Finding the biaxial strain in the (11-20) plane that gives ZrBeSi (P6_3/mmc) the wanted mean nearest-neighbour distance

Using PBEsol in GPAW 26.7.0, I search for the biaxial strain in the (11-20) plane at which the mean nearest-neighbour distance of ZrBeSi (P6_3/mmc) equals 2.3206 Å, within 0.0030 Å. The settings at which I am able to carry out runs are -3, -2, -1 and 0 %.

I start with a run at 0 % and obtain 2.3620 Å. My result is too high at this point. Since stretching a crystal usually moves its atoms apart, the next setting should be -1 %. It gives 2.3429 Å.

A linear estimate based on the last two runs gives about -2.2 %. Since -2 % is the nearest setting available, I run it and find 2.3224 Å. That meets the tolerance, and the search is complete.